# Reaching a set mean nearest-neighbour distance in AlP (zinc blende) by varying the pressure

Which pressure puts the mean nearest-neighbour distance of AlP (zinc blende) at 2.375 Å, within 0.001 Å? Calculations with PBE in VASP 6.6.1 settle it. Runs are only available at 0, 1, 2 and 3 GPa.

The first run, at 0 GPa, gives 2.384 Å. The value is too high, and since pressure usually brings the atoms closer together, the next run uses 2 GPa. It gives 2.366 Å. A linear estimate from the last two runs points to about 1.0 GPa, so I ran the nearest setting, 1 GPa: 2.375 Å. That is close enough, so the search stops after three runs.